## Dependence of the mean nearest-neighbour distance of CoPt3Si4 (Pm) on shear strain between [010] and [001]

Calculations with PBE, performed in SIESTA 5.4.2, were used to establish at which shear strain between [010] and [001] the mean nearest-neighbour distance of CoPt3Si4 (Pm) came to 2.3731 Å within a tolerance of 0.0006 Å. The calculations were restricted to 0, +1.5, +3 and +4.5 %, and no other settings were available.

At 0 %, the initial calculation yielded 2.3811 Å. Because the opening run sat at an extreme of the range and its result exceeded the target, the search continued from the one side left open. Setting +1.5 % was tried next and yielded 2.3770 Å. Drawing a straight line through the two most recent results gave an estimate of about +2.9 %. At +3 %, the nearest setting available, the value was 2.3733 Å. This met the target of 2.3731 Å within the tolerance, and no further runs were made.